Our task is to find, among 10 crystals of four elements, a crystal whose transverse speed of sound is 2.9 km/s, within 0.1 km/s. We use PET-OMat-S+D3(BJ) in UPET and calculate one candidate after another.

Before we start, it helps to look at the mean nearest-neighbour distance of each candidate. These values come from earlier calculations:

```
candidate	structure	mean nearest-neighbour distance (Å)
Zn6Te2Se3S	P3m1	2.455
LiGeBSe4	I-4	2.178
BaCa2AsP	P4mm	2.846
Cd4HgTe2Se3	Cm	2.689
AlGa5As2P4	Cm	2.372
AlIn3Sb2P2	Amm2	2.562
Zn3CdTe2Se2	P3m1	2.548
YGa2InN4	I-4	2.032
MgZnSi2As4	I-4	2.400
Zn3Cd3Te4S2	Pm	2.546
```

Here is a helpful pattern from earlier results: among crystals of four elements, the transverse speed of sound mostly falls as the mean nearest-neighbour distance rises. So we let the mean nearest-neighbour distance guide our choice. The first candidate is Zn3CdTe2Se2, which gives 1.8 km/s. Since the result is too low, the next candidate should have a smaller mean nearest-neighbour distance. We take LiGeBSe4 (2.178 Å) and get 1.9 km/s. To bring the value up, we go to a crystal with a smaller mean nearest-neighbour distance: YGa2InN4, at 2.032 Å. This gives 2.9 km/s. That is the crystal we wanted. The search ends here.